Task: find the pressure at which ScAlTe2H2 (Pmm2) has a density of 6.46 g/cm³, give or take 0.06 g/cm³. Each run uses PBEsol in GPAW. Bear in mind that the runs are limited to 0, 4, 8, 12 and 16 GPa.

At 0 GPa, the starting point, the value is 5.43 g/cm³.
So far the value is too low. Since pressure raises the density, the search moves to 8 GPa. The result is 6.17 g/cm³.
Fit a straight line to the last two points. It meets the target at about 11.1 GPa. So the next run is at 12 GPa, the nearest setting, and gives 6.42 g/cm³.
The target is met, so the search finishes.